We now ask which of 12 crystals of space group C2/m that contain oxygen has a mean nearest-neighbour distance of 1.8817 Å, within 0.0100 Å. The mean nearest-neighbour distance is calculated with SevenNet-0 in SevenNet 0.13.0, one candidate at a time.

We already know the mean atomic mass of each crystal, and the table gives these values.

```
candidate	mean atomic mass (u)
HfTi2WO8	48.84
Li2IrO3	42.35
Nb2O5	37.97
LiTaO3	47.18
AlInCu2O4	41.61
Bi4PBrO4	101.08
La4GaCuO8	58.35
LaTa3O9	63.52
Zr3HfO8	48.35
SiO2	20.03
LaScCu2O4	46.87
Rb2CuAuO2	77.24
```

The choice is guided by what earlier results show for crystals of space group C2/m that contain oxygen. Within this group, a higher mean atomic mass mostly comes with a larger mean nearest-neighbour distance.

We begin with LaTa3O9, which gives 2.0171 Å. This is too high, so we turn to a crystal with a lower mean atomic mass: HfTi2WO8, whose mean atomic mass is 48.84 u. It gives 2.0026 Å. Since the value is too high, the next candidate should have a lower mean atomic mass. We take Nb2O5, with 37.97 u, which gives 1.8819 Å. This is close enough to the target, so we have found the crystal in question.